This search goes through 12 films with (100) faces to find one whose minimum direct gap is 2.46 eV, within 0.10 eV. Candidates are run one at a time with PBEsol in Quantum ESPRESSO 7.5. We start from the mean nearest-neighbour distance of the candidates, taken from earlier calculations and collected in the table below.

| candidate | crystal structure | film | mean nearest-neighbour distance (Å) |
|---|---|---|---|
| Ga2InAs2P(100) | I-4m2 | 8.1 Å | 2.4310 |
| Li2CN2(100) | I4/mmm | 3.7 Å | 1.5287 |
| BaZrS3(100) | Pnma | 10.6 Å | 2.5860 |
| Ca2ZrGeB2P2(100) | – | 8 Å, Zr at the surface | 2.1787 |
| ZnCdHgTe3(100) | Imm2 | 4.5 Å | 2.6647 |
| In2O3(100) | Pbcn | 15.9 Å | 2.1133 |
| ZrTiO4(100) | C2/m | 6.1 Å | 1.8925 |
| Zn2NCl(100) | Pna2_1 | 9.1 Å | 1.9571 |
| RbNaLi2O2(100) | Pmn2_1 | 6.9 Å | 2.0084 |
| ZnSn2O3(100) | C2/m | 13.3 Å | 2.0639 |
| HfO2(100) | rutile | 12.0 Å | 2.0216 |
| GaIn2As3(100) | I-4m2 | 6.3 Å | 2.5524 |

To choose the next candidate, the workflow relies on earlier results for films with (100) faces: in these, a larger mean nearest-neighbour distance mostly comes with a smaller minimum direct gap.

1. The search begins with RbNaLi2O2(100), whose minimum direct gap is 1.50 eV.
2. The result is below the target. We move to a crystal with a smaller mean nearest-neighbour distance, ZrTiO4(100) at 1.8925 Å, and obtain 3.70 eV.
3. A linear estimate based on the last two results points to a mean nearest-neighbour distance of about 1.9578 Å. The nearest candidate still available is Zn2NCl(100), with 1.9571 Å. It gives 1.96 eV.

The search ends here without a match. Judging from the results so far and the rule that guided the search, the crystal we want should have a mean nearest-neighbour distance between 1.8925 Å and 1.9571 Å, but none of the untried candidates falls in that range. The closest result was that of Zn2NCl(100), at 1.96 eV.